### Choice of biaxial strain in the (001) plane for a required density in BaTiO3 (cubic perovskite)

Task: find the biaxial strain in the (001) plane at which the density of BaTiO3 (cubic perovskite) reaches 6.022 g/cm³, within 0.010 g/cm³. Calculations use optB88-vdW in CP2K. Runs are possible at -1.5, -0.75, 0, +0.75 and +1.5 % only.

At 0 %, the first calculation gives 5.915 g/cm³. The value so far is too low. Since stretching a crystal usually lowers its density, the next setting is -0.75 %. It gives 5.972 g/cm³.

A linear estimate puts the target near -1.41 %. The run at -1.5 %, the nearest available, gives 6.029 g/cm³. That meets the target of 6.022 g/cm³ within the tolerance. No further runs are needed.